Task: find the pressure at which the density of HfN (rock salt) reaches 13.53 g/cm³, within 0.02 g/cm³. Calculations with PBE in the unnamed plane-wave code answer this. Runs are possible only at -2, -1, 0, 0.3, 0.7, 1.5, 3, 5, 7.5 and 10 GPa.

A first calculation at 0 GPa returns 13.59 g/cm³.

The value so far is too high. Since pressure raises the density, the next setting is -1 GPa. It gives 13.54 g/cm³. That meets the target: -1 GPa, with 13.54 g/cm³, after two runs.